Which of 8 crystals that contain bismuth had a band gap of 2.41 eV, within 0.07 eV? We calculated one candidate after another with PBEsol in VASP.

The table below lists the volume per atom of each candidate from earlier calculations.

```
candidate  structure  volume per atom (Å³)
LuBi2BrO4     P4/mmm                 16.72
NaTi2BiO6       P4mm                 12.20
Pb2BiAsO6     P4/mmm                 14.29
MgAuBi        P4/nmm                 23.46
InAu4Bi        P-6m2                 20.11
Mg3BiH3        Pm-3m                 21.08
Ca8Bi4SO        Cmmm                 28.17
LaSc2BiO6     P4/mmm                 13.08
```

In earlier results for crystals that contain bismuth, the band gap was mostly smaller when the volume per atom was larger. The candidates were chosen with this in mind.

The search began with LaSc2BiO6, at 1.78 eV. Since the result was too low, we chose NaTi2BiO6, with a smaller volume per atom of 12.20 Å³. It gave 2.37 eV. This crystal was the one sought, which ended the search.